**Setting the lattice parameter a of Pr2TiNiO6 (Fm-3m) by pressure**

This search determines the pressure that brings the lattice parameter a of Pr2TiNiO6 (Fm-3m) to 7.586 Å (tolerance 0.006 Å). Each run is a PBEsol calculation in VASP. Runs are available only at 0, 4, 8 and 12 GPa.

We begin at 0 GPa and obtain 7.649 Å. The current value is too high, and pressure usually shortens the lattice parameters. This points to 4 GPa as the next setting. It gives 7.599 Å. Moving on in the same direction to 8 GPa gives 7.569 Å. No setting meets the target. The neighbours 4 GPa and 8 GPa bracket 7.586 Å without either falling within the tolerance. 4 GPa comes closest, at 7.599 Å, and linear interpolation places the target near 5.7 GPa.